I now ask what share of Mg replaced by In brings the lattice parameter c of Na2MgPb (P6_3/mmc) to 10.234 Å, allowing a tolerance of 0.007 Å. To find out, I carried out a series of PBE calculations in the unnamed code. The available data are limited to the settings 0, 25, 50 and 100 %.

The first run, at 100 %, gives 10.087 Å. I began at one end of the range of settings, and the result there was too low. All remaining candidates lie on the opposite side, so the second run uses 25 %. It gives 10.213 Å. That step was in the right direction but too short. The next run, further on at 0 %, gives 10.236 Å. With this result inside the tolerance, no further runs are needed. The search took three runs. An interpolation between the runs puts the setting for exactly 10.234 Å at roughly 2.2 %.